## Finding the biaxial strain in the (0001) plane that gives Al2GaInP4 (R3m) a target mean nearest-neighbour distance

Here we search for the biaxial strain in the (0001) plane that brings the mean nearest-neighbour distance of Al2GaInP4 (R3m) to 2.394 Å within 0.001 Å, using PBE in VASP. Keep in mind that runs are possible only at -3, -2, -1 and 0 %.

The starting run at 0 % comes out at 2.399 Å. The value so far is too high. Since stretching a crystal usually moves its atoms apart, the next run uses −2 %, which gives 2.389 Å. Drawing a straight line through the last two points, we expect the target at about −1.0 %. At −1 %, the nearest setting we can use, the result is 2.395 Å. That is within the tolerance, and the search ends here.